Finding the strain along [11-20] under uniaxial stress at which LiTiSnBiO6 (R3) reaches a target density

For LiTiSnBiO6 (R3), which strain along [11-20] under uniaxial stress brings the density to 6.32 g/cm³? We accept a result within 0.01 g/cm³. Calculations are done with PET-OMat-S, using UPET 0.3.1. The available settings are 0, +0.75, +1.5 and +2.25 %. No other values can be run.

At 0 %, the first run gives 6.43 g/cm³. The current result is too high. We know that stretching a crystal usually lowers its density. So we move to +0.75 %. The result there is 6.40 g/cm³. From the last two runs, a linear estimate gives about +2.75 %. The closest setting we can use is +2.25 %. This gives 6.32 g/cm³. This meets the target of 6.32 g/cm³. The search took three runs.